## A crystal with a target shear modulus among crystals that contain magnesium

Among 10 crystals that contain magnesium, a crystal with a shear modulus of 69.6 GPa is sought, with a tolerance of 2.0 GPa. Each candidate is calculated in turn, using SevenNet-l3i5 in SevenNet 0.13.0.

Earlier calculations provide the formation energy of the candidates. The following table summarises them.

| candidate | structure | formation energy (eV/atom) |
|---|---|---|
| MgZn4O5 | Cm | −1.67 |
| MgCdSn2O6 | R3 | −1.75 |
| Mg3ZnGe4O12 | C2 | −1.99 |
| Mg2Si2GeO8 | C2/m | −2.43 |
| LuMgScGe2 | Cmmm | −0.70 |
| MgHgS2 | P-4m2 | −0.76 |
| CaMg4PbS6O24 | P-3 | −1.91 |
| MgCo4Ge | P-6m2 | 0.02 |
| MgZnCd4N4 | P4/nmm | 0.40 |
| Mg2Cd2SeS3 | Cm | −0.99 |

Within crystals that contain magnesium, earlier results show a trend. Those whose formation energy is higher mostly have a shear modulus that is lower. This trend guides which candidate is taken next.

Mg2Cd2SeS3 is calculated first. The result is 16.5 GPa. Since the result is too low, Mg2Si2GeO8 is chosen next for its lower formation energy of −2.43 eV/atom. It yields 69.8 GPa. The target was 69.6 GPa, and this result lies within the tolerance. This crystal is therefore the one that was sought.